At which thickness of a film with (110) faces does the electron affinity of AlP (zinc blende) reach 3.738 eV, within 0.040 eV? Calculations with PBE in Quantum ESPRESSO 7.5 answer this. Runs can only be done at 3.9, 7.8, 11.7 and 15.6 Å. Nothing in between is available.

At 11.7 Å, the first calculation yields 4.436 eV. With the value too high and no trend from one run, the next calculation at 15.6 Å gives 4.461 eV. Wrong direction: the next setting is 7.8 Å, on the opposite side, and it yields 4.323 eV. Right direction, but too short a step. The run at 3.9 Å, further on, yields 3.745 eV. This lies within the tolerance, and the search ends.